At which pressure does the mean nearest-neighbour distance of TiTaNb2Ru4 (Amm2) equal 2.6482 Å, within 0.0009 Å? Calculations with PBEsol in VASP settle it. Settings are fixed in advance. They are 0, 2, 4 and 6 GPa, and runs are possible at these only.

A first calculation at 0 GPa gives 2.6551 Å. The value so far is too high. It is known that pressure usually brings the atoms closer together. The next setting is therefore 4 GPa. It gives 2.6423 Å. A linear estimate from the last two runs points to about 2.2 GPa. The closest setting that can be used is 2 GPa. The result there is 2.6485 Å. That is close enough to 2.6482 Å. No further runs are needed.

Below is the full list of runs. The rows follow the order of the calculations.

| pressure (GPa) | mean nearest-neighbour distance (Å) |
|---|---|
| 0 | 2.6551 |
| 4 | 2.6423 |
| 2 | 2.6485 |